The goal is a bulk modulus of 102.2 GPa for ScRh3 (Cu3Au type), within 5.0 GPa, by adjusting the share of Rh replaced by Al. The runs below were done with PET-OMAD-S in UPET. Runs can be set up at 0, 33.3, 83.3 and 100 %, but not at any setting other than these.

A first run at 0 % comes out at 189.5 GPa. At an end of the range, the first value was too high. There is nothing further out to try, so the search steps inward to 33.3 %, where the value is 166.5 GPa.

The result moved toward the target but did not reach it. A run further along, at 100 %, gives 82.8 GPa. A straight line through the last two runs reaches the target at about 85 %. The nearest available setting is 83.3 %, which gives 103.3 GPa. That falls within the tolerance around the target, which ends the search.

To keep track, this table collects each run mentioned above in chronological order.

| share replaced (%) | bulk modulus (GPa) |
|---|---|
| 0 | 189.5 |
| 33.3 | 166.5 |
| 100 | 82.8 |
| 83.3 | 103.3 |